For NaMo2O4 (I4_1/amd), we searched for the pressure yielding a density of 6.003 g/cm³ within 0.030 g/cm³, with each run calculated at the PBEsol level in Quantum ESPRESSO. Runs can be carried out only at 0, 3, 6 and 9 GPa, with no intermediate settings.

A first calculation at 6 GPa gives a value of 6.171 g/cm³. It is known that pressure raises the density. As the value reached so far is too high, the search moves to the side this points to, where 0 GPa gives 5.766 g/cm³. From a straight line through the last two points, the target should lie at roughly 3.5 GPa. The run at 3 GPa, the nearest setting available, yields 5.983 g/cm³. This agrees with the target of 6.003 g/cm³ within the tolerance, and the search therefore ends here.